Finding a target mean nearest-neighbour distance in crystals that contain oxygen

Goal: among 11 crystals that contain oxygen, find one whose mean nearest-neighbour distance is 2.0203 Å within 0.0100 Å. Calculations use SevenNet-0 in SevenNet, one crystal at a time.

The table lists the known mean atomic mass of every candidate.

```
candidate   structure  mean atomic mass (u)
Zr2NbO6          Immm                 41.26
ScNiO3           R-3c                 30.33
MgZn2O3        C222_1                 33.84
YbWSnO6          P4mm                 63.51
Ba2TaAlO6       Fm-3m                 57.86
ZrHfTiGeO8        I-4                 43.18
ZrSiO4          I-4m2                 30.55
VPb2BiO6       P4/mmm                 77.03
BaHfTi2O6       I-42m                 50.75
MgZrAl2O6      P4/mmm                 26.55
Sc2Al2SiO8         Cm                 23.07
```

We use a trend from earlier results for crystals that contain oxygen: where the mean atomic mass is higher, the mean nearest-neighbour distance is mostly larger.

The search begins with ScNiO3. The result is 1.9672 Å. Too low. Next is Zr2NbO6, whose mean atomic mass is higher, at 41.26 u. The result is 2.1921 Å. From the last two results, a straight line gives about 32.91 u for the mean atomic mass. We take MgZn2O3 (33.84 u) and get 1.9957 Å. Across three runs, the search did not reach its goal. The data and the guiding rule place the wanted mean atomic mass between 33.84 u and 41.26 u. There is no untried candidate in that interval. The nearest value was 1.9957 Å, for MgZn2O3.